# A hunt through crystals that contain lithium for a target Debye temperature

The search is for one of 10 crystals that contain lithium with a Debye temperature of 505.36 K, give or take 10.00 K. Each candidate is calculated in turn with PET-OMat-S in UPET. The mean nearest-neighbour distance of every candidate is known from previous calculations. Here they are:

| candidate | structure | mean nearest-neighbour distance (Å) |
|---|---|---|
| NaLiGa2Se4 | C222_1 | 2.49 |
| LiV2AgO4 | P2/m | 1.98 |
| LiBi | P4/mmm | 3.21 |
| LiMgPd2 | Heusler | 2.68 |
| Li7VO6 | R3 | 1.91 |
| Li2SeS | P6_3mc | 2.48 |
| LiIn2Pt | Heusler | 2.86 |
| LiNdMgHg | F-43m | 3.16 |
| Li2V3MnO8 | R3m | 1.97 |
| Li3VS4 | P-43m | 2.28 |

Previous results give us a rule of thumb for crystals that contain lithium. When their mean nearest-neighbour distance is larger, their Debye temperature is mostly lower, and this guides the choice. Our first calculation, for LiBi, gives 120.95 K. The value lies below the target. A crystal with a smaller mean nearest-neighbour distance should help, so Li3VS4 (2.28 Å) is next, giving 208.58 K. Since the value falls short, we look for a smaller mean nearest-neighbour distance and choose Li7VO6, with 1.91 Å. Its result is 729.94 K. A linear estimate from the last two results points to a mean nearest-neighbour distance near 2.07 Å. Of those still untested, LiV2AgO4 is closest at 1.98 Å, and it comes out at 334.04 K. The result is below the target, so we turn to a crystal with a smaller mean nearest-neighbour distance, namely Li2V3MnO8 (1.97 Å), which gives 448.62 K. After five runs, the search comes up empty. Going by the results so far and the rule that guided the search, the crystal we want should have a mean nearest-neighbour distance between 1.91 Å and 1.97 Å, yet none of the remaining candidates falls in that window. The closest result was that of Li2V3MnO8, at 448.62 K.